### The volume per atom of TaNbS4 (P-3m1) as a function of strain along [1-100] under uniaxial stress

We determine the strain along [1-100] under uniaxial stress at which the volume per atom of TaNbS4 (P-3m1) reaches 18.438 Å³, within 0.030 Å³, using PBE+D3(BJ) calculations in GPAW. Calculations are available only at -1.2, 0, +1.2 and +2.4 %.

We begin at 0 %, which gives 18.354 Å³. It is known that stretching a crystal usually gives it more volume. As the result was too low, the search moved to +1.2 % and obtained 18.496 Å³. Although 18.438 Å³ falls between the results for the adjacent settings 0 % and +1.2 %, neither lies within the tolerance. The closest result is 18.496 Å³, from +1.2 %. A linear estimate between the two places the target at about +0.7 %.